### Tuning the strain normal to the plane of NaLaTi2O6 (I-42m) through the biaxial strain in the (100) plane

The strain normal to the plane of NaLaTi2O6 (I-42m) is to be brought to 2.092 %, within 0.200 %, by choice of the biaxial strain in the (100) plane. Runs at several settings are calculated with SevenNet-l3i5+D3(BJ) in SevenNet. The runs are restricted to -2.4, -1.2, +1.2 and +2.4 %.

A starting run at -1.2 % yields 0.967 %.

It is known that a crystal that is stretched in a plane usually gets thinner across it. With the current value too low, the search was therefore moved to -2.4 %, which gave 1.984 %. Since the tolerance is satisfied, the search stops at this point, after two runs.